On the strain along [100] under uniaxial stress required for a given density of NiPd2IrGe2 (P-4m2)

Calculations with PBEsol, performed in GPAW, are used to determine the strain along [100] under uniaxial stress at which NiPd2IrGe2 (P-4m2) attains a density of 11.726 g/cm³, to within 0.006 g/cm³. The set of settings at which calculations were possible is limited to -2.4, -1.2, 0, +1.2 and +2.4 %.

Calculated at 0 %, the value is 11.788 g/cm³. Given that the present result is too high, and given that stretching a crystal usually lowers its density, the appropriate next setting is +2.4 %. It gives 11.728 g/cm³. The calculation at +2.4 %, giving 11.728 g/cm³, meets the target, and no further runs are required.